### Finding a crystal with a given minimum direct gap among crystals of space group P3m1 that contain sulfur

Which of 12 crystals of space group P3m1 that contain sulfur has a minimum direct gap of 2.595 eV, within 0.080 eV? The minimum direct gap is calculated for one candidate at a time with LDA in GPAW 26.7.0. From earlier calculations, the candidates have the following mean nearest-neighbour distances:

| candidate | mean nearest-neighbour distance (Å) |
|---|---|
| Al4SeS3 | 2.331 |
| Pb3TeSeS | 2.995 |
| Ga4SeS3 | 2.357 |
| MgZn3S4 | 2.302 |
| WMoTeS3 | 2.437 |
| Cd8SeS7 | 2.495 |
| Zn2BeS3 | 2.182 |
| Al4Te2SeS | 2.501 |
| In4SeS3 | 2.524 |
| Ga4Se3S | 2.409 |
| ZrSeS | 2.569 |
| Zn3BeS4 | 2.212 |

In earlier results on crystals of space group P3m1 that contain sulfur, the minimum direct gap was mostly smaller for those with a larger mean nearest-neighbour distance. This trend guides the choice. The first candidate is In4SeS3, with a minimum direct gap of 0.612 eV. To raise the value, the next choice has a smaller mean nearest-neighbour distance: Zn2BeS3, with 2.182 Å, giving 2.832 eV. A linear estimate from the last two results places the target near a mean nearest-neighbour distance of 2.219 Å. The closest candidate left is Zn3BeS4, at 2.212 Å, which yields 2.620 eV. That matches the target of 2.595 eV, and the search among the crystals stops here.